**Target density for Ti3SiB2 (P6_3/mmc): a scan over biaxial strain in the (0001) plane**

The aim is to find the biaxial strain in the (0001) plane at which the density of Ti3SiB2 (P6_3/mmc) reaches 4.111 g/cm³, within 0.005 g/cm³. Calculations with CHGNet 0.3.0 in the chgnet package answer this. Runs were possible only at the settings -1.6, -0.8, 0, +0.8 and +1.6 %.

A first calculation at 0 % returns 4.091 g/cm³. The result so far is too low. It is known that stretching a crystal usually lowers its density. The next run therefore uses -1.6 %. It gives 4.133 g/cm³. Fitting a straight line to the last two runs points to about -0.76 %. We take -0.8 % as the nearest option. The result is 4.111 g/cm³. This is close enough to the target value of 4.111 g/cm³. The search therefore ends.